**Finding a crystal with a chosen maximum zone-centre phonon frequency without LO shift among crystals that contain gallium**

Task: among 13 crystals that contain gallium, find one with a maximum zone-centre phonon frequency without LO shift of 391.8 cm⁻¹, within 7.0 cm⁻¹. I compute one candidate at a time, using PBEsol in GPAW. The table gives the known mean atomic mass of every candidate.

| candidate | structure | mean atomic mass (u) |
|---|---|---|
| Rb2GaInSe4 | I-42m | 83.92 |
| CaLi3GaTe4 | P-43m | 71.22 |
| AlGa4As5 | Cm | 68.05 |
| Ga2Cu | P4/mmm | 67.66 |
| GaFe2Co3 | P4/mmm | 59.70 |
| GaIn2Sb3 | Imm2 | 110.77 |
| Li2GaInS4 | I-42m | 40.83 |
| GaCoAgAu | P4mm | 108.37 |
| GaTlSb2 | P-4m2 | 129.41 |
| AlGaRu2 | Heusler | 74.71 |
| AlGa3SbAs3 | Cm | 72.83 |
| NaGaSe2 | I4/mcm | 62.66 |
| Ga5Sb4As | Cm | 91.06 |

For crystals that contain gallium, I know from earlier results that the maximum zone-centre phonon frequency without LO shift is mostly lower when the mean atomic mass is higher. I pick candidates accordingly. GaIn2Sb3 comes first. It gives 206.8 cm⁻¹. Too low a result was obtained, and the next candidate, GaFe2Co3, was picked for its lower mean atomic mass of 59.70 u. Its result is 295.8 cm⁻¹. That is below the target. Next is Li2GaInS4, with a lower mean atomic mass of 40.83 u. Result: 389.6 cm⁻¹. That matches 391.8 cm⁻¹, so the search ends here.